## Finding a crystal with a set ionisation energy among films with (11-20) faces

The question was which of 9 films with (11-20) faces has an ionisation energy of 5.10 eV, within 0.04 eV. We calculated the ionisation energy for one candidate at a time with PBEsol in the unnamed plane-wave code.

From earlier calculations we had the following values of band gap for the candidates.

\begin{tabular}{lrrr}
\hline
candidate & crystal structure & film & band gap (eV) \\
\hline
ZnCdSeS(11-20) & R3m & 10.0 Å & 1.6 \\
SrCuAs(11-20) & P6\_3/mmc & 4.2 Å & 0.9 \\
InCuO2(11-20) & P3m1 & 3.4 Å & 0.9 \\
AlIn4Sb2P3(11-20) & R3m & 6.4 Å & 0.4 \\
AlInSbAs(11-20) & P3m1 & 13.0 Å & 0.8 \\
In5Sb2P3(11-20) & R3m & 6.5 Å & 0.4 \\
Li2BrCl(11-20) & P3m1 & 12.0 Å & 5.2 \\
Ga2BSbAs2(11-20) & P3m1 & 9.7 Å & 0.5 \\
NaNbO3(11-20) & R3c & 5.5 Å & 3.4 \\
\hline
\end{tabular}

The choice followed earlier results for films with (11-20) faces, in which a larger band gap was mostly accompanied by a higher ionisation energy.

A first calculation for AlIn4Sb2P3(11-20) gave 5.05 eV. The value was below the target. We moved to a larger band gap and took Ga2BSbAs2(11-20) (0.5 eV), which gave 4.80 eV. Ga2BSbAs2(11-20) did not follow the rule of thumb: its result lay further from the target. The band gap was not all that mattered, so we kept going. Since the result was too low, we chose InCuO2(11-20), with a larger band gap (0.9 eV). Its result was 5.09 eV. This was the crystal we were looking for, so the search ended after three runs.